Which of 11 crystals that contain aluminium has a Young's modulus of 76.2 GPa, to within 8.0 GPa? The Young's modulus is calculated for one candidate after another with MACE-MPA-0 in MACE 0.3.16.

Each candidate's volume per atom, taken from earlier calculations, appears in the following table.

```
candidate          volume per atom (Å³)
ScAl2InN4 (P2/m)                 10.360
Al2Ru (Fddd)                     13.831
TaNbAl2O8 (I-4m2)                11.007
AlB2PN2 (I-4m2)                   9.304
Al5Co3 (Im-3m)                   12.395
Al6Pt5Ru (C2/m)                  14.373
AlFePdRh (Pmmm)                  13.981
ScAlGaN3 (Imm2)                   9.986
Al8Sb4AsP3 (R3m)                 25.110
ScAlAsN (P3m1)                   18.262
TiAlAg (P3m1)                    17.074
```

Guiding the choice is a rule from earlier results for crystals that contain aluminium: as volume per atom rises, Young's modulus mostly falls.

The search begins with TaNbAl2O8, which gives 178.2 GPa. Too high. Next is ScAlAsN, whose volume per atom of 18.262 Å³ is larger, with a result of 49.8 GPa. Next, TiAlAg is chosen, since its volume per atom of 17.074 Å³ lies nearest to the 16.770 Å³ given by a straight line through the last two results. It gives 71.2 GPa. Here the result is within the tolerance around the target 76.2 GPa, so this is the crystal sought.